This section records a search for the biaxial strain in the (0001) plane that brings the mean nearest-neighbour distance of ZnSiN2 (R-3m) to 2.0122 Å, with a tolerance of 0.0020 Å. All runs use PBE in VASP 6.6.1. Calculations are available only at the following settings: -1.6, -0.8, 0, +0.8 and +1.6 %.

The first setting tried is −0.8 %, and the value there is 1.9938 Å. It is known that stretching a crystal usually moves its atoms apart. With the current value too low, the next run therefore uses +0.8 % and returns 2.0118 Å. That is close enough to 2.0122 Å, and no further runs are made. In total two runs were needed.